Let us ask at what strain along [100] under uniaxial stress the volume per atom of Ba2RuO4 (I4/mmm) equals 14.814 Å³, allowing a tolerance of 0.007 Å³. The answer comes from calculations with PBEsol, made in Quantum ESPRESSO 7.5. Calculations are available only at the following settings: -2, -1, 0, +1 and +2 %.

At 0 %, the starting point, the result is 14.843 Å³.

The value so far is too high. Since stretching a crystal usually gives it more volume, the next setting lies on the side that corrects this, and it is -2 %. It gives 14.781 Å³.

By a linear estimate from the two latest runs the target lies at about -0.9 %, so the next run is made at -1 %, the nearest setting available. It gives 14.813 Å³.

The result meets the target of 14.814 Å³ within the tolerance, which ends the search after three runs.